Here the question is which of 10 crystals of three elements gives an effective electron mass of 0.62 mₑ. A deviation of 0.02 mₑ is allowed. The effective electron mass is calculated candidate by candidate, using optB88-vdW in CP2K 2026.2. The structures came from an earlier relaxation. That relaxation used r2SCAN+D3(BJ).

We start from known values. Earlier calculations give the band gap of all candidates, listed here.

<table>
<tr><th>candidate</th><th>structure</th><th>band gap (eV)</th></tr>
<tr><td>Zr2HfS6</td><td>P-3m1</td><td>0.90</td></tr>
<tr><td>WAsBr</td><td>P6_3mc</td><td>0.67</td></tr>
<tr><td>BaPbF4</td><td>P4/nmm</td><td>4.24</td></tr>
<tr><td>Ga3InSe4</td><td>Cm</td><td>0.62</td></tr>
<tr><td>HfSnS4</td><td>P-3m1</td><td>1.08</td></tr>
<tr><td>Sb2S2O</td><td>C2/m</td><td>1.18</td></tr>
<tr><td>Ga5InTe6</td><td>Cm</td><td>0.89</td></tr>
<tr><td>SrPbF4</td><td>P4/nmm</td><td>4.20</td></tr>
<tr><td>CaPbF4</td><td>P4/nmm</td><td>4.13</td></tr>
<tr><td>W3Se2S4</td><td>Cm</td><td>0.99</td></tr>
</table>

Earlier results cover crystals of three elements. In them, the effective electron mass is mostly larger where the band gap is larger. This helps decide which candidate to try.

The first candidate is HfSnS4. Its effective electron mass comes out at 0.46 mₑ.

Too low. The next candidate needs a larger band gap. That is Sb2S2O, at 1.18 eV. Its result is 0.38 mₑ.

Sb2S2O shows the limits of the guide. Its result is further from the target. The band gap does not explain everything. The search goes on. Since the value is too low, CaPbF4 is calculated next, its band gap (4.13 eV) being larger. The result is 0.63 mₑ.

The search ends here. This crystal is the one sought.